# Adjusting the biaxial strain in the (0001) plane to set the in-plane stress of Ga2SbP (P3m1)

At which biaxial strain in the (0001) plane does the in-plane stress of Ga2SbP (P3m1) reach -2.718 GPa, within 0.300 GPa? Calculations with PBE in VASP 6.6.1 answer this. For this question the available settings are -2, -1, +1 and +2 %, and the answer must be drawn from among them.

The first run, at +1 %, gives 1.250 GPa. The value so far is too high. Since more stretching needs more tensile stress, the next setting lies on the side that corrects this, and it is -2 %. It gives -2.841 GPa. This lies within the tolerance of the target, so the search ends after two runs.